Matching a target shear modulus within crystals that contain aluminium

Using PBE+D3(BJ) in CP2K, I calculate the shear modulus of one candidate at a time, looking among 15 crystals that contain aluminium for a value of 62 GPa within 3 GPa.

For each candidate, the mean nearest-neighbour distance is already known from earlier calculations:

| candidate | structure | mean nearest-neighbour distance (Å) |
|---|---|---|
| Al4SbAs2P | Pm | 2.4431 |
| Al2GaInO6 | R3 | 1.9173 |
| InAlN2 | P-4m2 | 1.9817 |
| AlN | zinc blende | 1.8899 |
| AlGaIn2Sb4 | I-4 | 2.7118 |
| AlInB2Sb4 | P-4m2 | 2.4515 |
| Al4As3P | P-4m2 | 2.4253 |
| Al4Sb3As | P-43m | 2.5644 |
| AlInSe3 | P6_3/mmc | 2.5602 |
| AlP | rock salt | 2.5052 |
| Al5As3P2 | R3m | 2.4001 |
| MgAlSe2I | P2/m | 2.6160 |
| AlGaIn2Sb4 | R3m | 2.7253 |
| Al2GaInSb2As2 | Fmm2 | 2.5580 |
| Al3AsP2 | P3m1 | 2.3752 |

I rely on a trend from earlier results for crystals that contain aluminium: those whose mean nearest-neighbour distance is larger mostly have a shear modulus that is lower. My first run is for Al4As3P. The shear modulus is 43 GPa. Below the target, so the next candidate should have a smaller mean nearest-neighbour distance. Al5As3P2, at 2.4001 Å, gives 44 GPa. That is too low, so I turn to a crystal with a smaller mean nearest-neighbour distance: Al3AsP2, at 2.3752 Å. It gives 46 GPa. Too low. I pick InAlN2, with a smaller mean nearest-neighbour distance of 1.9817 Å, and get 79 GPa. The search closes without a hit. Aiming at 62 GPa, I expected the wanted mean nearest-neighbour distance to fall between 1.9817 Å and 2.3752 Å, following the results so far and the search rule. No candidate left untried falls in that range. My closest result was 46 GPa, for Al3AsP2.